## The band gap of crystals of four elements: a screening for a target value

Among 9 crystals of four elements, the aim is to find one with a band gap of 1.563 eV, within 0.100 eV. The band gap is calculated with HSEsol in VASP, one candidate at a time. The atomic positions and cell shapes had been optimised with PBE in advance. The mean atomic mass is already known for every candidate. The table below lists it.

| candidate | mean atomic mass (u) |
|---|---|
| Ge2BiSbTe5 (Cm) | 124 |
| Sr2FePtO6 (P4/mmm) | 52 |
| Ga4Sb2AsP (P-42m) | 79 |
| ZrTiSi2O8 (P1) | 27 |
| GaInCu2O4 (P-3m1) | 47 |
| Al2GaInP4 (P-4m2) | 45 |
| K2Ag2GeSe4 (Fddd) | 76 |
| Al3InSb2P2 (Cm) | 63 |
| Li2WSnO6 (R3) | 41 |

For crystals of four elements, the band gap has mostly decreased as the mean atomic mass increased in earlier results. The choice of the next candidate follows this pattern.

First, ZrTiSi2O8 is examined. Its band gap is 5.743 eV.

The value exceeds the target, so the search moves to a higher mean atomic mass. The next candidate, Ga4Sb2AsP, has 79 u. It yields 0.523 eV.

Drawing a straight line through the two latest results gives a mean atomic mass of roughly 69 u. Among those left, Al3InSb2P2 lies nearest, at 63 u. It yields 1.480 eV.

This crystal is therefore the one sought, and the search ends.